## Selecting among crystals that contain antimony by longitudinal speed of sound

Goal: a longitudinal speed of sound of 3.099 km/s, within 0.100 km/s, among 14 crystals that contain antimony. Candidates are run singly with SevenNet-0 in SevenNet.

The volume per atom of each candidate is known from earlier calculations and is listed below.

| candidate | volume per atom (Å³) |
|---|---|
| AlIn3Tl2Sb6 (C222) | 36.418 |
| NiSnSb2 (R3m) | 28.757 |
| In7Cu4Sb (R3m) | 22.234 |
| Na2TaSbO6 (P2_1/c) | 11.937 |
| Al2SbAs (P-4m2) | 26.549 |
| ZnSnSbAs (I2_12_12_1) | 29.187 |
| Al2SbP (P-4m2) | 24.769 |
| In5SbAs2P2 (R3m) | 29.564 |
| InNi2Sb (Pmn2_1) | 16.566 |
| Ga3InSb2As2 (Cmm2) | 28.291 |
| KBa4Sb3O (I4/mcm) | 37.310 |
| Ag6SbAsO8 (P23) | 15.577 |
| NiSb3 (Im-3) | 24.562 |
| Mg3Sb2 (P-3m1) | 26.679 |

For crystals that contain antimony, earlier results link a larger volume per atom to a lower longitudinal speed of sound in most cases. This trend guides which candidate comes next.

InNi2Sb is calculated first and gives 3.834 km/s.

The result is above target. Next is In7Cu4Sb, with a larger volume per atom of 22.234 Å³, giving 3.092 km/s.

With this result inside the tolerance, this crystal is the answer. The search ends.